Finding the biaxial strain in the (001) plane at which Mg3Br4F2 (I4/mmm) has a given volume per atom

Find the biaxial strain in the (001) plane for which the volume per atom of Mg3Br4F2 (I4/mmm) equals 24.803 Å³, within 0.080 Å³. The calculations use PET-MAD-S 1.6 and run in UPET 0.3.1. The runs can be done at -1.2, 0, +1.2 and +2.4 %. No other settings are possible.

The first run is at 0 %. It gives 25.371 Å³. The value so far is too high. We know that stretching a crystal usually gives it more volume. So the next setting is -1.2 %, on the side this points to. It gives 24.810 Å³. This value is close enough to the target of 24.803 Å³. The search stops here.